A survey of crystals that contain copper for a chosen formation energy

Which of 12 crystals that contain copper has a formation energy of −1.096 eV/atom, within 0.050 eV/atom? To find out, the formation energy is calculated for one candidate at a time with r2SCAN in VASP 6.6.1.

Before the search begins, it helps to recall the mean nearest-neighbour distance of each candidate, which earlier calculations have already provided. These values are given in the following table.

```
candidate           mean nearest-neighbour distance (Å)
MgCu3O4 (P3m1)                                     1.94
CuAg2AsS4 (Ama2)                                   2.30
AlCuHg2Se4 (I-4)                                   2.48
NaCu4Se2S2 (P3m1)                                  2.36
CuSn (R-3m)                                        2.75
CuPN2 (I-42d)                                      1.76
Cu3AsSe4 (I-42m)                                   2.39
GaInCu2O4 (Imm2)                                   1.90
CuGe4Te2Se3 (I4mm)                                 2.60
TiCu7 (P-6m2)                                      2.55
Zn3CuSiSn3P8 (C2)                                  2.34
InCuSeS (Pmm2)                                     2.39
```

Since earlier results for crystals that contain copper show that a larger mean nearest-neighbour distance mostly goes with a higher formation energy, the mean nearest-neighbour distance of each candidate serves as a guide in choosing which one to try.

Taking CuSn first, we obtain 0.213 eV/atom.

That result is too high, so a crystal with a smaller mean nearest-neighbour distance comes next: MgCu3O4, whose mean nearest-neighbour distance is 1.94 Å. It gives −1.119 eV/atom.

With that, the search is over, since this crystal matches the target within the tolerance after two runs.